The target is a density of 4.79 g/cm³ for GeSnC14 (P-4m2), with a tolerance of 0.01 g/cm³. The setting varied is the biaxial strain in the (001) plane. Each run uses r2SCAN in VASP 6.6.1. Calculations are available only at -1, -0.5, 0, +0.5 and +1 %.

At 0 %, the first run gives 4.87 g/cm³.

A result that is too high calls for a change of setting. The change is chosen because stretching a crystal usually lowers its density. +0.5 % is taken next. It yields 4.83 g/cm³.

By a straight line through the last two results, the target lies at about +1.00 %. Of the available settings, +1 % is nearest. It yields 4.79 g/cm³.

The tolerance is met. The search took three runs in total.